At which biaxial strain in the (001) plane does the mean nearest-neighbour distance of CsNaCd8Bi6 (Pmmm) reach 3.149 Å, within 0.001 Å? We answer this with PBE calculations in VASP. The choice of settings is limited to -0.75, 0, +0.75 and +1.5 %.

At 0 %, the first calculation yields 3.140 Å.

So far the result is too low. We know that stretching a crystal usually moves its atoms apart. This points to +1.5 % as the next setting, which gives 3.150 Å.

This meets the target of 3.149 Å within the tolerance, and the search stops.